The question is at which biaxial strain in the (100) plane the density of Zr4HfO10 (I4/m) reaches 6.853 g/cm³, within 0.006 g/cm³. This can be answered with calculations using SevenNet-l3i5 in SevenNet. Only the following settings can be run: 0, +0.5, +1 and +1.5 %.

The first run, at 0 %, gives 6.900 g/cm³.

The value so far is too high. Since stretching a crystal usually lowers its density, the next setting to try is +0.5 %, which gives 6.857 g/cm³.

This result is close enough to 6.853 g/cm³, and the search ends after two runs.